Task: among 13 crystals of space group Pm, find one whose maximum zone-centre phonon frequency without LO shift is 997.8 cm⁻¹, within 30.0 cm⁻¹. Candidates are computed one after another. We use PET-OMat-S in UPET. Each candidate's mean nearest-neighbour distance was calculated before. The values are listed here.

| candidate | mean nearest-neighbour distance (Å) |
|---|---|
| HfRuN | 2.101 |
| Hg2Pb2Se3S | 2.737 |
| NiCu5Sn2 | 2.601 |
| AlIn2PN2 | 2.131 |
| Si4GeSnN8 | 1.771 |
| Co4Ni4Si3Ge | 2.317 |
| Mg2CdCuO4 | 2.005 |
| W3MoSi7Ge | 2.608 |
| AlIn2BN4 | 1.793 |
| Ni8Si5Ge3 | 2.312 |
| Ti2Al2Cu3Ag | 2.546 |
| ZrPt4MoSi6 | 2.472 |
| CuAg5Sn2 | 2.898 |

For crystals of space group Pm, mean nearest-neighbour distances and maximum zone-centre phonon frequencies without LO shift mostly move in opposite directions in earlier results. So a larger mean nearest-neighbour distance points to a lower maximum zone-centre phonon frequency without LO shift. The choice follows this rule.

First candidate: Ti2Al2Cu3Ag, with a maximum zone-centre phonon frequency without LO shift of 361.0 cm⁻¹. The result lies below the target. So we move to a smaller mean nearest-neighbour distance. Si4GeSnN8, with 1.771 Å, gives 1046.3 cm⁻¹. The last two results define a straight line. It reaches the target at a mean nearest-neighbour distance of roughly 1.826 Å. The nearest candidate left is AlIn2BN4, at 1.793 Å, which gives 984.4 cm⁻¹. This matches the target of 997.8 cm⁻¹. The crystal sought is found after three runs.